**A prescribed band gap for GaAlAs2 (P-4m2) and the biaxial strain in the (001) plane required to reach it**

Calculations with PBEsol, performed with VASP 6.6.1, are used to establish at which biaxial strain in the (001) plane the band gap of GaAlAs2 (P-4m2) comes to 0.848 eV within 0.010 eV. The settings open to calculation are restricted to -1.6, -0.8, 0, +0.8 and +1.6 %.

The starting point is 0 %, for which 1.064 eV is found. This exceeds the target, but one run alone does not reveal how the value responds to the setting. A second run at +1.6 % gives 0.843 eV. This is within the tolerance, and the search ends. If the runs are interpolated, exactly 0.848 eV corresponds to about +1.564 %.